For Ti2NbAlRu4 (R-3m), the biaxial strain in the (11-20) plane is changed until the volume per atom is 14.98 Å³, within 0.02 Å³. All runs are done with PBE in VASP 6.6.1. Only the values -0.8, 0, +0.8 and +1.6 % can be sampled in the calculations.

The search begins at −0.8 %, which gives 14.58 Å³. The last value was too low. It is known that stretching a crystal usually gives it more volume. This points to 0 % as the next setting. The run gave 14.72 Å³.

From a straight line through the last two points, the target lies at about +1.49 %. The run at +1.6 % gives 14.99 Å³. This result lies close enough to the target of 14.98 Å³. The search stops after three runs.